Calculations with MACE-MPA-0 in MACE were used to find the pressure at which ZrCo6SiGe5 (P6mm) has a density of 8.242 g/cm³, within 0.020 g/cm³. The answer has to be looked for among 0, 2.5, 5 and 10 GPa, since runs are possible at these settings only.

A value of 8.127 g/cm³ was obtained from the first run, at 0 GPa. Because the result so far was too low and pressure raises the density, 5 GPa was chosen next. It gave 8.334 g/cm³. A straight line through the last two results gives about 2.8 GPa for the target. The nearest available setting is 2.5 GPa, which gave 8.234 g/cm³. This agrees with the target of 8.242 g/cm³ within the tolerance. In total, three runs were made.